Using SIESTA with PBE+D3(BJ), we calculate the mean nearest-neighbour distance of 16 crystals that contain aluminium, one at a time, looking for a value of 2.5025 Å within 0.0400 Å.

The mean atomic mass needs no calculation, as it is known for all candidates. It is shown in the table below.

\begin{tabular}{lr}
\hline
candidate & mean atomic mass (u) \\
\hline
GaAl3As4 (P-43m) & 56 \\
AlGaIn2Sb3As (Amm2) & 96 \\
GaAlN2 (P3m1) & 31 \\
AlGa3In2Sb6 (P3m1) & 100 \\
Zn2Al3GaO8 (R-3m) & 29 \\
AlSb (zinc blende) & 74 \\
AlGaIn2O6 (P-6m2) & 42 \\
RbAlO2 (Pna2\_1) & 36 \\
ZnAl2SnO6 (P-3m1) & 33 \\
AlBN2 (P-4m2) & 16 \\
Al6SbAsP4 (Cm) & 40 \\
Al3In3Se4S2 (Cm) & 67 \\
AlIn2Sb3 (I-4m2) & 104 \\
Zn6AlGa2BN8 (P1) & 38 \\
Al2Ga2As3P (Cm) & 56 \\
Al2Ga2AsP3 (Fmm2) & 45 \\
\hline
\end{tabular}

Previous work on crystals that contain aluminium shows that a higher mean atomic mass mostly comes with a larger mean nearest-neighbour distance, which gives us a sensible order in which to try the candidates.

The first candidate is AlGa3In2Sb6, whose mean nearest-neighbour distance comes out at 2.6993 Å. Since the value is too high, we try AlSb, whose mean atomic mass is lower at 74 u. The result is 2.6753 Å. The result is above the target, so we move to a crystal with a lower mean atomic mass. We choose GaAl3As4 (56 u), which gives 2.4681 Å. As this falls within the tolerance, the search ends with this crystal, after three runs in total.